Finding the strain along [001] under uniaxial stress that sets the volume per atom of BaSrHf2O6 (Pmm2)

Goal: find the strain along [001] under uniaxial stress that gives BaSrHf2O6 (Pmm2) a volume per atom of 14.12 Å³, to within 0.01 Å³. Each run is a PET-OMAD-S calculation in UPET. We can only run the calculations at 0, +1.2, +2.4 and +3.6 %.

Starting at 0 % yields 14.03 Å³. The current value is too low, and stretching a crystal usually gives it more volume. We therefore try +2.4 % and get 14.20 Å³. From the last two runs, a straight line hits the target at roughly +1.3 %. At +1.2 %, the closest setting, the result is 14.12 Å³. This is within the tolerance, so the search ends.